Finding the strain along [001] under uniaxial stress at which the transverse strain of SnSiO4 (P2_1) is 0.195 %, within 0.040 %, took several MACE-MPA-0 calculations in MACE, which I describe below. I should add that I can only run the calculations at -1.5, -0.75, +0.75 and +1.5 % and at nothing in between.

I started at +1.5 % and got -0.399 %. The value so far was too low, and since a crystal that is stretched in one direction usually shrinks across it, the next setting had to lie on the side that corrects this. I chose -0.75 %, which gave 0.208 %. Since this lies within the tolerance, the search was complete after two runs. Interpolating between the runs, exactly 0.195 % would be reached at about -0.702 %.